**Searching among crystals that contain sulfur for a given minimum direct gap**

Among 8 crystals that contain sulfur, we seek one with a minimum direct gap of 4.1 eV (within 0.1 eV). Candidates are calculated singly, with vdW-DF2 in SIESTA, until one meets this. Before these calculations, the structures were relaxed with PBEsol. The candidates, with their known mean atomic mass, are listed in the following table.

| candidate | mean atomic mass (u) |
|---|---|
| Sb2TeS2 (I4_1md) | 87 |
| Ga2TeS2 (I4_1md) | 66 |
| Mg3HgTe3S (Pmm2) | 86 |
| CaLa2S4 (I-42d) | 64 |
| Pb2SeS (Pmm2) | 131 |
| ZnCu2GeS4 (I-42m) | 49 |
| Rb4GeS4 (P-43m) | 60 |
| CaCdS2O8 (Amm2) | 29 |

For crystals that contain sulfur, previous results indicate that the minimum direct gap is mostly smaller where the mean atomic mass is higher. The search makes use of this when choosing the next crystal.

First, CaLa2S4 is calculated, giving 2.2 eV.

As the result lies below the target, the next choice is CaCdS2O8, with a lower mean atomic mass of 29 u. It gives 4.1 eV.

Since this agrees with 4.1 eV, the crystal sought has been found, after two runs.